# Screening of crystals that contain cobalt by volume per atom

Among 14 crystals that contain cobalt, a crystal with a volume per atom of 25.2 Å³, to within 0.3 Å³, was sought. Candidates were calculated one after another with PBE+U, using VASP.

For all candidates, the mean atomic mass was available beforehand. The values are listed below.

| candidate | structure | mean atomic mass (u) |
|---|---|---|
| La8Co4O17 | C2 | 55.83 |
| Gd3TiCo | C2/m | 115.71 |
| Sr2Tl2CoO6 | Cmce | 67.18 |
| Mn3CoO7 | R-3 | 30.52 |
| GdCo4B4 | P4_2/nmc | 48.47 |
| K4ZnCo3F12 | Cmmm | 31.33 |
| Fe2CoO3 | Immm | 36.44 |
| NaCoGe2O6 | C222 | 32.32 |
| CdCoC2O6 | R-3 | 29.14 |
| Li4CoTeO6 | C2 | 25.86 |
| YCoGe2O7 | Cmme | 36.83 |
| CoAg3O3 | P4_2/mnm | 61.51 |
| Ca6VCo3O12 | C2 | 30.01 |
| Ba3Nb2CoO9 | C2/m | 53.38 |

The choice of candidates was guided by earlier results for crystals that contain cobalt, in which the volume per atom was mostly larger where the mean atomic mass was higher. The first candidate was Fe2CoO3, whose volume per atom came out as 10.3 Å³. To raise the result, a candidate with a higher mean atomic mass was selected, namely Gd3TiCo (115.71 u). It gave 25.3 Å³. With this result the search was complete, as the crystal met the target.